We want the share of Se replaced by S at which MgSe (NiAs type) has a refractive index of 2.334, with a tolerance of 0.010. Each run is an HLE16 calculation in VASP 6.6.1. All structures had first been relaxed with r2SCAN. The properties were then calculated with another method. Runs can be done at 0, 16.7, 66.7, 83.3 and 100 %, and at no other setting.

Starting at 100 %, the calculation gives 2.128. The result of the first run, made at the edge of the range of settings, was below the target. This leaves settings on one side only. Of these, 83.3 % is run next, with the result 2.162. That was a step in the right direction, though not far enough. At 66.7 %, further on, the result is 2.196. The target is not yet reached, but the direction is correct. The next setting is 16.7 %, which gives 2.295. The direction was right, but the step was too small. A run at 0 %, further in the same direction, gives 2.329. The result meets the target of 2.334 within the tolerance. The search stops here.